We want to find the biaxial strain in the (0001) plane at which SiC (P6_3mc) has a volume per atom of 10.407 Å³, allowing 0.020 Å³ either way. Each run is a calculation with PET-OMAD-S in UPET. Runs are available at -1, -0.5, 0, +0.5 and +1 % and at no other settings.

We start at −1 % and get 10.168 Å³. The value so far is too low. We know that stretching a crystal usually gives it more volume, so the next setting to try is 0 %. It gives 10.351 Å³. A linear estimate from the last two runs points to about +0.31 %. The nearest setting available is +0.5 %, and there the result is 10.445 Å³. No setting reaches the target within the tolerance. The target of 10.407 Å³ lies between the results for the neighbouring settings 0 % and +0.5 %, but neither result is close enough. The closest is +0.5 %, with 10.445 Å³. A straight line between the two results reaches the target at about +0.30 %.